# Finding the strain along [100] under uniaxial stress that gives Co2Ni3Si10 (Immm) a chosen density

Using r2SCAN in VASP 6.6.1, we look for the strain along [100] under uniaxial stress that gives Co2Ni3Si10 (Immm) a density of 5.09 g/cm³, within 0.01 g/cm³. For this question the available settings are -3, -1.5, 0, +1.5 and +3 %, and the answer must be drawn from among them.

A first calculation at 0 % yields 5.03 g/cm³. The value so far is too low. Since stretching a crystal usually lowers its density, the next setting lies on the side that corrects this, and it is −3 %. It gives 5.09 g/cm³. This lies within the tolerance of the target, so the search ends after two runs.